Using rev-vdW-DF2 in VASP 6.6.1, we look for a crystal with a density of 6.26 g/cm³, within 0.20 g/cm³, among 8 crystals that contain oxygen. The candidates are calculated one by one.

The following table gives the known mean atomic mass for each candidate.

\begin{tabular}{lr}
\hline
candidate & mean atomic mass (u) \\
\hline
ZnSn2O3 (Cmme) & 58 \\
CuPbO2 (P4/nmm) & 76 \\
TaRuPb2O6 (Pmm2) & 79 \\
Cu2SO4 (P2/c) & 32 \\
Bi2Te2O (P4/nmm) & 138 \\
Cr4Te3Cl4O (Pmm2) & 62 \\
ScHO2 (P2\_1/m) & 19 \\
ZnPtO2 (P4/nmm) & 73 \\
\hline
\end{tabular}

To choose the next candidate, we use a trend seen in earlier results for crystals that contain oxygen: those with a higher mean atomic mass mostly have a higher density.

We start with ZnPtO2. Its density is 9.81 g/cm³. That is too high, so the next candidate should have a lower mean atomic mass: ScHO2, with 19 u. It gives 3.59 g/cm³. Drawing a straight line through the last two points, we expect the target at a mean atomic mass of about 42 u. We pick Cu2SO4, whose mean atomic mass of 32 u is nearest, and get 4.07 g/cm³. The value is too low, so we choose Cr4Te3Cl4O, which has a higher mean atomic mass of 62 u. The calculation gives 4.61 g/cm³. The search ends here without a hit. The rule that guided it, combined with what we computed, points to a mean atomic mass somewhere from 62 u to 73 u. There is no untried candidate in that interval, so we stop. For the record, the closest result was the one for Cr4Te3Cl4O, at 4.61 g/cm³.